This exercise looks for a density of states near the Fermi level of 0.560 states/eV per atom, within 0.020 states/eV per atom, among 12 films that contain nitrogen. Candidates are run one after the other with PBE in SIESTA.

Previous calculations provide the mean nearest-neighbour distance of each candidate. The table lists them.

| candidate | crystal structure | film | mean nearest-neighbour distance (Å) |
|---|---|---|---|
| HfTiN2(010) | Pmmn | 8.8 Å | 2.1262 |
| MoN(11-20) | WC type | 5.7 Å | 2.0973 |
| ZnSnN2(11-20) | P-6m2 | 7.4 Å | 2.0927 |
| TaN(11-20) | WC type | 7.3 Å | 2.1547 |
| HfTi3N4(010) | C2/m | 7.7 Å | 2.0448 |
| Ca2N(11-20) | R-3m | 3.6 Å | 2.2014 |
| TiN(001) | rock salt | 6.4 Å | 2.0673 |
| Ga3Sb2N(110) | – | 13 Å, N at the surface | 2.3765 |
| HfTiN(100) | Cmmm | 7.0 Å | 2.1249 |
| ZrHfN2(110) | P4/mmm | 9.1 Å | 2.2250 |
| TaVN2(100) | Imm2 | 5.7 Å | 2.0363 |
| Sr2N(11-20) | R-3m | 9.6 Å | 2.4418 |

Earlier results for films that contain nitrogen suggest a rule. Those with a larger mean nearest-neighbour distance mostly show a lower density of states near the Fermi level, and this steers the choice.

For Ga3Sb2N(110), the first candidate, the calculation gives 0.369 states/eV per atom. We need a higher value and therefore a smaller mean nearest-neighbour distance. The next candidate, ZrHfN2(110) (2.2250 Å), yields 0.375 states/eV per atom. Since the value is below the target, the next choice is ZnSnN2(11-20), whose mean nearest-neighbour distance is smaller at 2.0927 Å. The result is 0.266 states/eV per atom. The rule of thumb fails for ZnSnN2(11-20), whose result moved away from the target. Since the mean nearest-neighbour distance is not the only factor, we keep searching. Since the value is below the target, the next choice is TaVN2(100), whose mean nearest-neighbour distance is smaller at 2.0363 Å. The result is 0.812 states/eV per atom. A straight line through the last two results puts the target at a mean nearest-neighbour distance of about 2.0623 Å. Of those left, TiN(001) comes nearest (2.0673 Å), and it gives 0.400 states/eV per atom. Drawing a straight line through the last two results gives a mean nearest-neighbour distance of about 2.0553 Å for the target. Next, then, is HfTi3N4(010) (2.0448 Å), with 0.542 states/eV per atom. With this result the target of 0.560 states/eV per atom is met, and the search among the crystals is complete.